Finding a crystal with a chosen formation energy among crystals that contain zinc

To find which of 11 crystals that contain zinc has a formation energy of -1.30 eV/atom within 0.06 eV/atom, candidates are calculated one at a time with LDA in Quantum ESPRESSO 7.5. For each candidate, the volume per atom is already known from earlier calculations:

| candidate | volume per atom (Å³) |
|---|---|
| Zn2CuO3 (P3m1) | 11.13 |
| Zn4SeS3 (P3m1) | 19.27 |
| Zn3CdO4 (Pm-3m) | 10.33 |
| ZnSe (zinc blende) | 21.53 |
| CsZn2Al2 (I4/mmm) | 22.79 |
| ZnTe (NiAs type) | 22.13 |
| Li2Zn3Te4 (P-43m) | 24.92 |
| Rb2MgZnH6 (Fm-3m) | 12.05 |
| MnZn2Ni (P4/mmm) | 11.54 |
| NaZn2Al2 (I4/mmm) | 17.94 |
| RbZn2Al2 (I4/mmm) | 21.60 |

For crystals that contain zinc, earlier results suggest that the formation energy is mostly higher where the volume per atom is larger. The choice of candidates follows this trend.

The search starts with Li2Zn3Te4, whose formation energy comes out as -0.58 eV/atom. Too high, so NaZn2Al2 is tried next, with a smaller volume per atom of 17.94 Å³. Its result is 0.08 eV/atom. The result for NaZn2Al2 does not follow the rule of thumb and lies further from the target. Other factors besides the volume per atom play a part, and the search goes on. To bring the value down, a crystal with a smaller volume per atom is chosen: Zn3CdO4, at 10.33 Å³. It gives -1.39 eV/atom. Joining the last two results with a straight line points to a volume per atom of roughly 10.80 Å³. Of those left, Zn2CuO3, at 11.13 Å³, is nearest. It gives -1.30 eV/atom. With this result the target is met, and the search among the crystals is complete.